For TiTaC2 (R-3m), I searched for the biaxial strain in the (0001) plane that gives a Fermi velocity of 6.731 ×10⁵ m/s, within 0.010 ×10⁵ m/s. The runs used PBE in Elk. Before these calculations, the structures were relaxed with PBEsol. Any run would have to use one of -0.5, 0, +0.5 and +1 %.

The first run, at -0.5 %, gives 6.876 ×10⁵ m/s. Since the first run already used a setting at the end of the range, there was nowhere to go but back. Its value had been too high. I moved to +0.5 %. That run gives 6.738 ×10⁵ m/s. At +0.5 % I get 6.738 ×10⁵ m/s, which is within tolerance. That ends the search after two runs.